# Adjustment of the density of GeO2 (rutile) by biaxial strain in the (100) plane

At which biaxial strain in the (100) plane does the density of GeO2 (rutile) come to 6.06 g/cm³, to within 0.01 g/cm³? Calculations with PBEsol in VASP are used to answer this. Calculations are available only at the following settings: 0, +1.5, +3 and +4.5 %.

The initial setting is 0 %, and the corresponding result is 6.14 g/cm³. So far the result is too high. It is known that stretching a crystal usually lowers its density. The search therefore moves to +1.5 %, which yields 6.06 g/cm³. The result is within the tolerance, so no further run is needed. In total, two runs were made.